We look for the pressure that brings the mean nearest-neighbour distance of ZnNi2Ge (Heusler) to 2.4581 Å, allowing a tolerance of 0.0020 Å. The calculations use PBEsol in the unnamed plane-wave code. Since calculations could be done at 0, 1.5, 3 and 6 GPa only, the question must be answered among these values.

A first calculation at 0 GPa yields 2.4781 Å. 1.5 GPa is the next choice: the value is too high, and pressure usually brings the atoms closer together. It yields 2.4714 Å. The last step went the right way but not far enough, so we move on to 3 GPa. It gives 2.4648 Å. The step helped but was too small, so we continue to 6 GPa and find 2.4526 Å. No available setting meets the tolerance. The neighbouring settings 3 GPa and 6 GPa bracket 2.4581 Å, yet both miss it. 6 GPa comes closest, with 2.4526 Å, and linear interpolation puts the target at roughly 4.6 GPa.

All of the calculations mentioned so far appear below, listed in the order in which they were run.

| pressure (GPa) | mean nearest-neighbour distance (Å) |
|---|---|
| 0 | 2.4781 |
| 1.5 | 2.4714 |
| 3 | 2.4648 |
| 6 | 2.4526 |